Finding the pressure that gives LiAuO (Fddd) a chosen lattice parameter a

Runs with PET-MAD-S 1.6 in UPET 0.3.1 are used to find the pressure that brings the lattice parameter a of LiAuO (Fddd) to 7.617 Å, within 0.001 Å. Calculations are available only at 0, 5, 10, 15 and 20 GPa.

The search starts at 0 GPa, which gives 7.613 Å.

Too low at the end of the range: the first run leaves only one side to search. Running 10 GPa next gives 7.621 Å.

A linear estimate from the last two runs puts the target near 5.0 GPa. The closest available setting is 5 GPa, which gives 7.617 Å.

That is close enough to 7.617 Å. The search needed three runs in all.

The table below lists all runs in the order in which they were made.

| pressure (GPa) | a (Å) |
|---|---|
| 0 | 7.613 |
| 10 | 7.621 |
| 5 | 7.617 |